I want the share of N replaced by As at which GaN (wurtzite) has a density of 5.25 g/cm³, to within 0.04 g/cm³. To find it, I run r2SCAN calculations in VASP 6.6.1. I can only carry out calculations at 0, 16.7, 66.7, 83.3 and 100 % and at no other setting.

At 0 % I obtain 6.08 g/cm³. Starting from the extreme setting gave a value that is too high, so I move inward to 66.7 %. The result is 5.68 g/cm³.

That moved toward the target but fell short. I continue to 83.3 % and get 5.47 g/cm³. The result improved but is not there yet, so I continue in the same direction to 100 %, finding 5.27 g/cm³. This is within the tolerance, so the search ends here after four runs.

Here is the full list of runs, kept in the order I ran them.

```
share replaced (%)  density (g/cm³)
0                              6.08
66.7                           5.68
83.3                           5.47
100                            5.27
```